Sought: one of 10 crystals with the cubic perovskite structure with a minimum direct gap of 2.907 eV, within 0.300 eV. Candidates are calculated one at a time with HSE06 in the unnamed plane-wave code. All calculations used structures relaxed earlier with PBEsol.

The candidates and their known mean atomic mass are as follows.

| candidate | mean atomic mass (u) |
|---|---|
| CaTiO3 | 27.19 |
| BaSnO3 | 60.81 |
| CsPbI3 | 144.16 |
| BaTiO3 | 46.64 |
| PbTiO3 | 60.61 |
| RbMgF3 | 33.35 |
| RbZnF3 | 41.57 |
| NaGeI3 | 95.26 |
| RbCdF3 | 50.97 |
| RbGeI3 | 107.76 |

For crystals with the cubic perovskite structure, earlier results link a higher mean atomic mass to a smaller minimum direct gap in most cases. The choice follows this rule. NaGeI3 is calculated first and gives 0.341 eV. The value lies below the target, so BaSnO3 is chosen for its lower mean atomic mass, 60.81 u. It yields 3.042 eV. BaSnO3 meets the target with 3.042 eV, after two runs.